The question here is which biaxial strain in its plane gives GeSe (single layer) an ionisation energy of 4.59 eV, to within 0.03 eV. Calculations with PBEsol, run in VASP, are used to answer it. The possible settings for a run are limited to -1, 0, +1 and +2 %, so the answer has to be found among these values.

At 0 %, the starting point, the calculation gives 4.27 eV. A second run at -1 % is needed, as the value is too low and one point alone cannot show which way to go. It yields 4.10 eV. A straight line through the last two runs reaches the target at about +1.9 %. The nearest available setting is +2 %, which gives 4.60 eV. The deviation from the target is now within the tolerance. The search therefore ends after three runs.